The question is at which strain along [100] under uniaxial stress the minimum direct gap of W3MoS8 (Imm2) reaches 1.568 eV, within 0.004 eV. This can be answered with calculations using revTPSS in VASP 6.6.1. The atomic positions and cell shapes were taken from a prior PBE+D3(BJ) relaxation. The set of settings is fixed at -2, -1, 0, +1 and +2 %, and runs outside that set are not possible.

A first run at 0 % comes out at 1.532 eV. The result falls short of the target, but one point gives no direction. A run at -1 % gives 1.502 eV. A straight line through the last two runs reaches the target at about +1.2 %. The nearest available setting is +1 %, which gives 1.557 eV. The change was in the right direction, only too small. Continuing to +2 % gives 1.577 eV. The search ends without a match. Settings +1 % and +2 % are neighbours, and their results bracket 1.568 eV, yet both fall outside the tolerance. Of the two, +2 % comes closest at 1.577 eV. Interpolating linearly between them puts the target at roughly +1.6 %.